Using PBEsol in VASP 6.6.1, we determine the pressure at which Al2GaInO6 (R3) attains a lattice parameter c of 13.294 Å, to within 0.010 Å. We compute this quantity only at 0, 2, 4 and 6 GPa.

Starting at 0 GPa, we obtain a value of 13.425 Å.

The value so far is too high. Since pressure usually shortens the lattice parameters, the next run uses 2 GPa, which gives 13.372 Å.

We continue in the same direction to 4 GPa, because the last step did not go far enough, and obtain 13.320 Å.

Moving further, to 6 GPa, gives 13.271 Å, as the previous step went the right way but stopped short of the target.

No setting meets the tolerance. The target of 13.294 Å lies between the results for the neighbouring settings 4 GPa and 6 GPa, but neither falls close enough. The closest is 6 GPa, with 13.271 Å, and a straight line between the two results reaches the target at about 5.1 GPa.